## Finding the biaxial strain in the (001) plane at which SiSn3C4 (P-43m) reaches a target volume per atom

We seek the biaxial strain in the (001) plane at which the volume per atom of SiSn3C4 (P-43m) reaches 15.09 Å³ within 0.03 Å³, using calculations with LAK in VASP. Calculations are available only at -1.6, -0.8, 0, +0.8 and +1.6 %.

The calculation at 0 % comes first and gives 14.80 Å³. The result is too low. It is known that stretching a crystal usually gives it more volume, which points to +0.8 %. The run at +0.8 % gives 14.94 Å³.

A straight line through the last two runs reaches the target at about +1.66 %. The nearest available setting, +1.6 %, gives 15.08 Å³. The target of 15.09 Å³ is thus met within tolerance, after three runs.